Exercise: which of 12 crystals that contain silver has an elastic constant C33 of 104 GPa, within 4 GPa? The elastic constant C33 is calculated with PET-OMAD-S in UPET 0.3.1, one candidate at a time.

Below, formation energy for each candidate, taken from earlier calculations.

<table>
<tr><th>candidate</th><th>structure</th><th>formation energy (eV/atom)</th></tr>
<tr><td>CdAg2SiSe4</td><td>I-42m</td><td>-0.3151</td></tr>
<tr><td>La2ZnAgSb4</td><td>P-4m2</td><td>-0.7083</td></tr>
<tr><td>AlCu2Ag2</td><td>I4mm</td><td>-0.0541</td></tr>
<tr><td>BaAgAs</td><td>P6_3/mmc</td><td>-0.7718</td></tr>
<tr><td>AgGeAs</td><td>P4_2/mmc</td><td>0.3550</td></tr>
<tr><td>InCuAg2</td><td>P-6m2</td><td>0.1330</td></tr>
<tr><td>Li2AgAuSn2</td><td>P-6m2</td><td>-0.3580</td></tr>
<tr><td>ZnCuAgSiS4</td><td>I-4</td><td>-0.5327</td></tr>
<tr><td>AlAg</td><td>NiAs type</td><td>-0.0925</td></tr>
<tr><td>KYAg10</td><td>P6/mmm</td><td>-0.0206</td></tr>
<tr><td>Cu2AgPd</td><td>P4/mmm</td><td>-0.0314</td></tr>
<tr><td>AgAu2Sn</td><td>P-6m2</td><td>-0.0001</td></tr>
</table>

Guide: in earlier results for crystals that contain silver, the elastic constant C33 is mostly higher where the formation energy is higher.

We start with Cu2AgPd: 162 GPa. Since the value is too high, ZnCuAgSiS4 follows, its formation energy being lower at -0.5327 eV/atom. It yields 108 GPa. This is the one looked for. It agrees with 104 GPa within the tolerance.